The question was at which pressure the elastic constant C11 of Bi (R-3m) comes to 87 GPa, within 1 GPa. I answered it by calculations with PBEsol in VASP 6.6.1. As it stands, we can compute results at 0, 1, 2 and 4 GPa and at no other settings.

The calculation at 0 GPa, the first of the series, gave 77 GPa. 2 GPa was tried next, because the first run, made at the end of the range of settings, gave a value that was too low and left candidates on one side only. It gave 91 GPa.

A linear estimate from the last two runs places the target at about 1.4 GPa. I ran the nearest available setting, 1 GPa, and obtained 84 GPa. I was not able to find a setting that reaches the target. The results for 1 GPa and 2 GPa, which are adjacent among the available settings, bracket 87 GPa without either being within the tolerance. The closest result is that of 1 GPa, 84 GPa. On a straight line between the two, the target would be reached at about 1.4 GPa.